The question is at which biaxial strain in the (11-20) plane the volume per atom of Al3Pd2 (P-3m1) reaches 16.0 Å³, within 0.1 Å³. This is answered by calculations with PET-OMat-S in UPET. Runs can only be performed at the following settings: -3, -1.5, 0, +1.5 and +3 %.

The initial run was done at 0 % and yields 16.3 Å³. The value so far is too high. Since stretching a crystal usually gives it more volume, the next run uses −3 %, which gives 15.7 Å³. From a straight line through the two most recent results, the target should be met near −1.5 %. The run was made at −1.5 %, the nearest possible setting, giving 16.0 Å³. That lies within the tolerance, and no further runs were needed.